### Data on HfTiMo2 (P2/m): density versus pressure

The search described below seeks the pressure at which HfTiMo2 (P2/m) has a density of 10.57 g/cm³, within 0.02 g/cm³, with every run done with PBEsol in VASP. Runs are available at 0, 1.5, 3, 4.5 and 6 GPa and at no other settings, which means the setting in question can only be one of these.

The initial run is made at 3 GPa and gives 10.68 g/cm³.

It is known that pressure raises the density. With the current value too high, this pointed the search toward 1.5 GPa, and the run there gave 10.60 g/cm³.

The change went the right way but fell short, and a run further along, at 0 GPa, yields 10.51 g/cm³.

Here the search stops short of success: the target 10.57 g/cm³ lies between the results for 0 GPa and 1.5 GPa, with no setting in between, and neither result is within the tolerance. The closer one is 1.5 GPa, at 10.60 g/cm³, and linear interpolation suggests about 1.0 GPa.